Target: a density of 2.514 g/cm³ for Na2Se (antifluorite), within 0.005 g/cm³. The biaxial strain in the (110) plane is varied, and each run is calculated with PET-OMat-S in UPET. Calculations are available only at -1, 0, +1 and +2 %.

Starting at 0 %, the result is 2.576 g/cm³. The current value is too high, and stretching a crystal usually lowers its density. The search therefore moves to +2 %, which yields 2.513 g/cm³. This lies within the tolerance, and the search is complete.